# Which of the point defects in crystals that contain silicon reaches a given defect formation energy

This section searches 9 point defects in crystals that contain silicon for a defect formation energy of 3.5 eV within 0.4 eV. Each candidate is calculated in turn with PET-OMat-S+D3(BJ) in UPET.

Previous calculations already determine the outward shift of the neighbours for every candidate, which the table summarises.

| candidate | crystal structure | defect | mean outward shift of neighbours (Å) |
|---|---|---|---|
| V6PtSi | Pm-3 | V-on-Si antisite, cell of 32 atoms | 0.010 |
| Mg2SiSnN4 | I-4 | Si vacancy, cell of 31 atoms | 0.303 |
| SiGeSnN4 | P2_1/m | Ge vacancy, cell of 27 atoms | 0.022 |
| SiC | P6_3mc | C-on-Si antisite (site 3 of 3), cell of 48 atoms | -0.190 |
| Si7SnC8 | Pm | C vacancy (site 6 of 8), cell of 31 atoms | 0.020 |
| MgSiP2 | I-42d | P vacancy, cell of 31 atoms | -0.171 |
| SnSiO4 | Cmmm | Si vacancy, cell of 23 atoms | 0.197 |
| Si3Ge3N8 | R3 | N vacancy (next to 3 Si), cell of 27 atoms | 0.013 |
| Si3PbC4 | Pmm2 | Pb vacancy, cell of 31 atoms | -0.233 |

The choice follows a trend from earlier results for point defects in crystals that contain silicon: where the outward shift of the neighbours is larger, the defect formation energy is mostly higher as well. For the first candidate, the Pb vacancy in Si3PbC4, the calculation yields 2.4 eV. To bring the result up, we take a crystal with a larger outward shift of the neighbours, namely the C-on-Si antisite in SiC at -0.190 Å. Its result is 3.2 eV. This crystal meets the target of 3.5 eV, and the search stops.